Which biaxial strain in the (001) plane brings the mean nearest-neighbour distance of Ba2TaFeO6 (P4/mmm) to 2.1473 Å, within 0.0020 Å? Calculations with PBE in VASP 6.6.1 can answer this. No settings other than -1.5, 0, +1.5 and +3 % can be used for the runs.

At 0 %, the calculation gives 2.1585 Å. Because stretching a crystal usually moves its atoms apart, and the current value is too high, the appropriate next step is -1.5 %. The run there gives 2.1461 Å. That is close enough to the target of 2.1473 Å, and the search concludes after two runs. If one interpolates between the runs, a value of exactly 2.1473 Å corresponds to about -1.35 %.